Calculations at the PBE level in SIESTA 5.4.2 are used here to find at which biaxial strain in the (001) plane the Drude plasma energy of W (bcc) equals 8.1 eV, within 0.1 eV. These results rest on structures relaxed earlier with PBEsol. Runs are possible only at the following settings: -3, -2, -1 and 0 %.

A first run at 0 % comes out at 7.7 eV.

Too low at the extreme setting means the remaining settings are all on one side. The next run uses −2 % and returns 8.1 eV.

That is close enough to 8.1 eV, and the search stops after two runs.